# Workflow record: mean nearest-neighbour distance of Ga2SbAs (P-4m2) controlled by biaxial strain in the (110) plane

Runs with PBE in VASP 6.6.1 were made to find the biaxial strain in the (110) plane at which Ga2SbAs (P-4m2) had a mean nearest-neighbour distance of 2.557 Å, within 0.002 Å. The set of settings at which runs could be made was restricted to -1.6, -0.8, 0, +0.8 and +1.6 %.

Starting at +0.8 %, the calculated value was 2.572 Å. At this point the result was too high. It is known that stretching a crystal usually moves its atoms apart. The search therefore moved to 0 %, which gave 2.565 Å. From the last two runs, a linear estimate placed the target near −0.91 %. The nearest available setting, −0.8 %, gave 2.557 Å. With the result within the tolerance around the target of 2.557 Å, the search was complete after three runs.